Identifying a crystal with a target maximum zone-centre phonon frequency without LO shift among crystals with the cubic Laves structure

The task was to identify which of 9 crystals with the cubic Laves structure has a maximum zone-centre phonon frequency without LO shift of 250.5 cm⁻¹ within 10.0 cm⁻¹. The maximum zone-centre phonon frequency without LO shift was computed successively for individual candidates with PBE in CP2K. The following table gives the known mean atomic mass of each candidate.

```
candidate  mean atomic mass (u)
Au2Bi                    200.97
CaAl2                     31.35
ScAl2                     32.97
Li2Pb                     73.69
LuAl2                     76.31
CaPd2                     84.31
ZrIr2                    158.55
LaNi2                     85.43
LaAl2                     64.29
```

For crystals with the cubic Laves structure, earlier results indicate that the maximum zone-centre phonon frequency without LO shift is mostly lower where the mean atomic mass is higher. The search made use of this relation.

The first candidate, Au2Bi, gives a maximum zone-centre phonon frequency without LO shift of 172.8 cm⁻¹. Since the result is too low, ZrIr2, whose mean atomic mass is lower at 158.55 u, was calculated next, giving 247.8 cm⁻¹. This agrees with the target of 250.5 cm⁻¹ within the tolerance, so this crystal is the one sought, identified after two runs.